Find, among 14 crystals of three elements, one with a shear modulus of 44.5 GPa within 3.0 GPa. Each candidate is calculated in turn with MACE-MPA-0 in MACE 0.3.16. From earlier calculations, the candidates have the following values of volume per atom.

| candidate | structure | volume per atom (Å³) |
|---|---|---|
| Ti2GaCu | I4/mmm | 15.2 |
| Pt4Se3S5 | Cm | 22.0 |
| ScSbO4 | Cmmm | 12.3 |
| ZnCd3O4 | P-43m | 15.7 |
| Au4PbBi | F-43m | 22.4 |
| ZnCd2O3 | C2/m | 12.5 |
| TaSeN | P2_1/c | 14.8 |
| Zn7CdO8 | Amm2 | 12.9 |
| TiSiC2 | R3m | 11.8 |
| TaNb2C3 | Immm | 11.4 |
| Ni3Au3Sn2 | Pm | 16.2 |
| TiSiO4 | R-3m | 20.6 |
| Rb2Pd3Te4 | Fddd | 32.0 |
| SnSiO4 | C222_1 | 17.9 |

Guide: in earlier results for crystals of three elements, the shear modulus is mostly lower where the volume per atom is larger.

Candidate 1 is SnSiO4, which gives 19.8 GPa. This is too low, so a crystal with a smaller volume per atom comes next: Ti2GaCu, with a volume per atom of 15.2 Å³. It gives 46.5 GPa. The search ends here: this crystal is the one sought, after two runs.